# Finding the biaxial strain in the (001) plane that gives AlAs (zinc blende) the wanted volume per atom

For AlAs (zinc blende), we look for the biaxial strain in the (001) plane at which the volume per atom comes to 23.12 Å³, allowing 0.03 Å³ either way. We use PBEsol in GPAW for each calculation. For this question, the runs are limited to -1.5, -0.75, 0, +0.75 and +1.5 %. Other settings cannot be computed here.

For a start, we try 0 %, which gives 22.97 Å³.

The current result is too low. We can use what we know, namely that stretching a crystal usually gives it more volume, to pick +1.5 % as the next setting. It gives 23.29 Å³.

The linear estimate from the last two runs is about +0.70 %. The closest setting we can use is +0.75 %, which gives 23.13 Å³.

Good, that lies within the tolerance of the target value. The search ends here.